Worked example: tuning the volume per atom of Si3Ge2Sn2C3 (P3m1) through the biaxial strain in the (0001) plane

The task in this exercise is to find the biaxial strain in the (0001) plane that brings the volume per atom of Si3Ge2Sn2C3 (P3m1) to 16.823 Å³, to within 0.020 Å³, using rev-vdW-DF2 as implemented in VASP. Calculations are available only at the following settings: 0, +0.5, +1 and +1.5 %.

The first run, at 0 %, gives 16.668 Å³.

So far the result is too low. We know that stretching a crystal usually gives it more volume. Following that, the next run uses +0.5 % and yields 16.812 Å³.

That value lies close enough to the target of 16.823 Å³, and the search stops after two runs.